Screening crystals of three elements for a prescribed electronic permittivity

Among 14 crystals of three elements, we seek one with an electronic permittivity of 8.5 within 0.2. The electronic permittivity is calculated for one candidate at a time with PBE in Quantum ESPRESSO 7.5. The minimum direct gap of each candidate, known from earlier calculations, is listed below.

<table>
<tr><th>candidate</th><th>structure</th><th>minimum direct gap (eV)</th></tr>
<tr><td>LuScO3</td><td>P3m1</td><td>4.152</td></tr>
<tr><td>LaAlO3</td><td>cubic perovskite</td><td>3.646</td></tr>
<tr><td>CaPdF6</td><td>R-3</td><td>2.019</td></tr>
<tr><td>Sc2InN3</td><td>Immm</td><td>1.647</td></tr>
<tr><td>Hf2SN2</td><td>P-3m1</td><td>2.008</td></tr>
<tr><td>LiAgF2</td><td>P3m1</td><td>1.824</td></tr>
<tr><td>CsHgF3</td><td>cubic perovskite</td><td>2.368</td></tr>
<tr><td>BaTiO3</td><td>R3m</td><td>3.070</td></tr>
<tr><td>NaNO3</td><td>R-3c</td><td>3.279</td></tr>
<tr><td>Al4AsP3</td><td>Amm2</td><td>1.469</td></tr>
<tr><td>Na3LiBr4</td><td>P-43m</td><td>4.246</td></tr>
<tr><td>CsCaBr3</td><td>P6_3/mmc</td><td>4.204</td></tr>
<tr><td>KTaO3</td><td>Cmcm</td><td>4.180</td></tr>
<tr><td>PbBrCl</td><td>P4/nmm</td><td>2.879</td></tr>
</table>

For crystals of three elements, prior data suggest that the minimum direct gap and the electronic permittivity move in opposite directions: a larger minimum direct gap mostly coincides with a lower electronic permittivity. This relation is used to guide the search.

For the first candidate, LuScO3, the calculation yields 4.7. This result is too low, so a crystal with a smaller minimum direct gap is chosen next: CsHgF3, with a minimum direct gap of 2.368 eV. It gives 3.3. Contrary to the rule of thumb, CsHgF3 moved the result away from the target. Evidently the minimum direct gap does not account for everything, and the search goes on. With the result too low, Al4AsP3 is selected for its smaller minimum direct gap (1.469 eV). Its calculated value is 8.5. This identifies the crystal sought, and no further candidates need to be examined.